At which biaxial strain in the (100) plane does the band gap of SiGeN2O (P2_1) reach 5.46 eV, to within 0.02 eV? Calculations with HSE06@PBE in GPAW can answer that. The structures themselves come from an earlier relaxation with PBEsol. The search is confined to -1, 0, +1 and +2 %, as these are the only settings at which runs can be made.

The first run, at 0 %, gives 5.38 eV.

Since the result falls short and one run cannot tell the direction, another run at +2 % is made. The result is 5.11 eV.

A straight line through the last two runs reaches the target at about -0.6 %. The nearest available setting is -1 %, which gives 5.46 eV.

That meets the target within the tolerance, so no further runs are needed.

All the runs mentioned so far appear in the table below, listed in the order in which they were made.

```
strain (%)  band gap (eV)
0                    5.38
2                    5.11
-1                   5.46
```